The task: find the biaxial strain in the (0001) plane at which Hf3TeSe3S2 (P3m1) has a density of 7.159 g/cm³, to within 0.020 g/cm³. Each run is a PBE+D3(BJ) calculation in VASP 6.6.1. The choice is limited to -1.2, 0, +1.2 and +2.4 %, the only settings at which runs can be made.

At 0 %, the first result is 7.436 g/cm³. The value is too high. Since stretching a crystal usually lowers its density, the next setting to try is +2.4 %, which gives 7.172 g/cm³. The result is within the tolerance, so no more runs are needed. The search took two runs.